Finding the strain along [001] under uniaxial stress that gives YSc2InN4 (I-4m2) a chosen mean nearest-neighbour distance

Using MACE-MPA-0 in MACE 0.3.16, we look for the strain along [001] under uniaxial stress that brings the mean nearest-neighbour distance of YSc2InN4 (I-4m2) to 2.2348 Å, within 0.0020 Å. Calculations are available at -3, -2, -1 and 0 % and at no other settings.

We start at 0 %. This gives 2.2600 Å.
We know that stretching a crystal usually moves its atoms apart. With the current value too high, this points to -2 % as the next setting, which gives 2.2350 Å.
With this result close enough to 2.2348 Å, the search ends after two runs.